### Crystals of space group Cmc2_1 screened for a target density

We search 11 crystals of space group Cmc2_1 for a density of 4.485 g/cm³, within 0.100 g/cm³. Each candidate needs its own calculation. These use GFN1-xTB in tblite. The table below lists the candidates with their known mean atomic mass.

| candidate | mean atomic mass (u) |
|---|---|
| Al3AsP2 | 36.30 |
| Ga2InP3 | 57.86 |
| Al3As2P | 43.63 |
| In3As2P | 87.55 |
| Al2GaAs3 | 58.08 |
| In3AsP2 | 80.22 |
| Ga2InAs3 | 79.84 |
| B3PN2 | 15.24 |
| Ga4SbAs3 | 78.18 |
| Al2InP3 | 43.62 |
| Si5Sn | 43.19 |

Earlier data on crystals of space group Cmc2_1 help here. In these, the density is mostly higher where the mean atomic mass is higher. This tells us which candidate to try. The first candidate is Al3AsP2. Its density comes out as 2.815 g/cm³. This is too low. So we pick a crystal with a higher mean atomic mass: Ga4SbAs3, with 78.18 u. It gives 5.141 g/cm³. The last two results give a linear estimate. The target should lie at a mean atomic mass of about 66.37 u. Among those left, Al2GaAs3 is closest at 58.08 u. It yields 4.303 g/cm³. The search ends here without a match. Based on the results so far and the rule that guided the search, the wanted crystal should have a mean atomic mass between 58.08 u and 78.18 u. None of the untried candidates has a mean atomic mass in that range. The closest result was that of Al2GaAs3, with 4.303 g/cm³. The search took three runs in total.